The task is to find the biaxial strain in its plane that brings the mean nearest-neighbour distance of GaInSe2 (single layer) to 2.577 Å within 0.001 Å. To this end, calculations were performed with PBE in GPAW 26.7.0. Calculations can be carried out only at the following settings: -1.5, -0.75, 0, +0.75 and +1.5 %.

The initial run was made at 0 % and produced 2.592 Å.

It is established that stretching a crystal usually moves its atoms apart. Given that the value so far is too high, the next setting to examine is -0.75 %, and its result is 2.584 Å.

On a straight-line estimate through the last two results, the target lies at about -1.41 %. The next run was therefore made at -1.5 %, the nearest possible setting, and gave 2.577 Å.

The tolerance is met, and the search is accordingly closed.